# Dependence of the density of BaFe2As2 (I4/mmm) on biaxial strain in the (001) plane

At which biaxial strain in the (001) plane does the density of BaFe2As2 (I4/mmm) come to 6.981 g/cm³, within 0.007 g/cm³? The question is addressed by calculations with PBEsol, carried out in VASP 6.6.1. Because the runs were restricted to 0, +1, +2 and +3 %, intermediate settings are not considered here.

The search begins at +2 %, where the result is 6.938 g/cm³. It is known that stretching a crystal usually lowers its density. With the current value too low, the search therefore continues at +1 %, where the result is 6.983 g/cm³. This lies within the tolerance, and the search ends.